**Searching crystals that contain vanadium for a crystal with the wanted elastic constant C11**

I search 11 crystals that contain vanadium for an elastic constant C11 of 626.06 GPa, within 20.00 GPa. Each candidate gets its own r2SCAN calculation in VASP 6.6.1. The volume per atom of each candidate is known from earlier calculations and appears in the table below.

```
candidate,structure,volume per atom (Å³)
VSi,rock salt,14.5
V2In,I4/mmm,15.9
VO,Pm-3m,9.9
VN,WC type,8.5
TaV2,cubic Laves,15.0
VN,rock salt,8.7
V2FeW,Heusler,13.0
VN,wurtzite,10.6
VAlFe2,Heusler,11.3
VAl3,I4/mmm,14.4
NbV3C4,Pm-3m,9.6
```

The choice follows a trend from earlier results for crystals that contain vanadium: a larger volume per atom mostly comes with a lower elastic constant C11. First comes VAlFe2. Its elastic constant C11 is 461.73 GPa. The result falls short, so a crystal with a smaller volume per atom comes next. For VN (rock salt) (8.7 Å³) I get 653.25 GPa. A straight line through the last two results puts the target at a volume per atom of about 9.1 Å³. Of the crystals left, NbV3C4 comes nearest (9.6 Å³), and it gives 662.52 GPa. The result for NbV3C4 moves away from the target, against the rule of thumb, so the volume per atom is not all that counts. Since the result lies above the target, I pick VO, whose volume per atom is larger at 9.9 Å³. It gives 612.23 GPa. This lies within the tolerance, so the search ends with this crystal after four runs.